The question taken up next concerns GaIn3Sb4 (Amm2): which strain along [010] under uniaxial stress gives it a mean nearest-neighbour distance of 2.799 Å, to within 0.001 Å? It is settled by calculations with SevenNet-l3i5 in SevenNet. Calculations are available at 0, +1.2, +2.4 and +3.6 % and at no other settings.

The search opens with a run at +2.4 %, which gives 2.808 Å.

So far the result is too high. It is known that stretching a crystal usually moves its atoms apart, and this points the search toward 0 %. The value there is 2.797 Å.

The runs at 0 % and +2.4 % fall on either side of the target. Accordingly, the next run is placed at +1.2 %, and it yields 2.803 Å.

Although the results for the neighbouring settings 0 % and +1.2 % enclose the target of 2.799 Å, both remain outside the tolerance. The best of them is 0 %, which gives 2.797 Å. By linear interpolation the target would be reached at about +0.4 %.